The aim here is to find the share of Nb replaced by Ta that gives Nb (bcc) a lattice parameter a of 4.6387 Å, within 0.0005 Å. All runs use PBEsol, in VASP. The available runs are limited to 0, 16.7, 50, 83.3 and 100 %.

Starting at 0 %, the value is 4.6251 Å. The opening run used the extreme setting at one end. Its result was too low. So the search moves inward to 16.7 %. This gives 4.6295 Å. A straight line through the last two points crosses the target at about 52 %. The run at 50 %, the nearest setting, gives 4.6311 Å. The direction was right, but the step was too small. A run further on, at 100 %, gives 4.6398 Å. The results at 50 % and 100 % enclose the target. The next run is at 83.3 %, which lies between them. It gives 4.6373 Å. The best available setting is 100 %, with 4.6398 Å. It is not within the tolerance of the target, 4.6387 Å. The target falls between the results of the neighbouring settings 83.3 % and 100 %. Interpolating linearly between them gives about 93 %.